For ZrW2 (cubic Laves), I searched for the biaxial strain in the (001) plane that gives a density of 13.619 g/cm³, within 0.010 g/cm³. The runs used PBE in GPAW. Any run would have to use one of 0, +0.75, +1.5 and +2.25 %.

At +0.75 %, the first result is 13.526 g/cm³. Right now the value is too low. Since stretching a crystal usually lowers its density, I moved to 0 %. The value there is 13.624 g/cm³. This hits the target: 0 % gives 13.624 g/cm³. An interpolation between the runs places exactly 13.619 g/cm³ near +0.038 %.